# Finding a crystal with a chosen net spin moment per atom among films that contain platinum

Here we have 12 films that contain platinum, and we look for one with a net spin moment per atom of 0.4 μB, within 0.1 μB. The net spin moment per atom is calculated for one candidate at a time with PBE in Quantum ESPRESSO. Each candidate's mean nearest-neighbour distance is known from earlier calculations, as shown in this table:

```
candidate         crystal structure                     film  mean nearest-neighbour distance (Å)
MnNi3Pt(100)                      –   8 Å, Mn at the surface                               2.5034
FeCoPt(0001)                      –  12 Å, Pt at the surface                               2.4967
Fe3CoPt(0001)                     –   8 Å, Pt at the surface                               2.4450
Co2Pt5Mo3(100)                    –  11 Å, Co at the surface                               2.6479
V3Ni2Pt4(001)                     –  13 Å, Ni at the surface                               2.6106
CoNi3PdPt(100)                    –  13 Å, Pd at the surface                               2.5186
Co2Cu5Pt7(11-20)                  –  10 Å, Co at the surface                               2.5907
NiPt2Mo(100)                      –   9 Å, Ni at the surface                               2.6063
Fe2NiPt(110)                   Pmmm                    6.4 Å                               2.5226
Ni2Pt(010)                   P2_1/m                    5.3 Å                               2.4595
Fe2Co2NiPt(110)              P4/mmm                    8.2 Å                               2.4207
Ni2Cu5Pt7(11-20)                  –  10 Å, Ni at the surface                               2.5832
```

To choose well, we use what earlier results show for films that contain platinum, namely that a larger mean nearest-neighbour distance mostly comes with a smaller net spin moment per atom.

The first candidate is Fe2Co2NiPt(110), which gives 1.7 μB.

That is too high, so next we try a crystal with a larger mean nearest-neighbour distance: Fe2NiPt(110), whose mean nearest-neighbour distance is 2.5226 Å. It gives 1.7 μB.

Since the result is too high, the next candidate should have a larger mean nearest-neighbour distance. We take Co2Pt5Mo3(100) (2.6479 Å) and get 0.4 μB.

This crystal matches the target of 0.4 μB, so we are done after three runs.